For SiC (P6_3mc), the density is to be brought to 3.186 g/cm³ within 0.006 g/cm³ by choosing the biaxial strain in the (0001) plane. Runs use Tersoff in LAMMPS 22 Jul 2025. Calculations are limited to -1, -0.5, 0, +0.5 and +1 %.

A first run is made at −1 %. It gives 3.272 g/cm³. The value so far is too high. Since stretching a crystal usually lowers its density, the next setting is −0.5 %, on the side this points to. It gives 3.243 g/cm³.

A straight line through the last two runs reaches the target at about +0.48 %. The nearest available setting, +0.5 %, gives 3.187 g/cm³. The result is within the tolerance. The search is complete after three runs.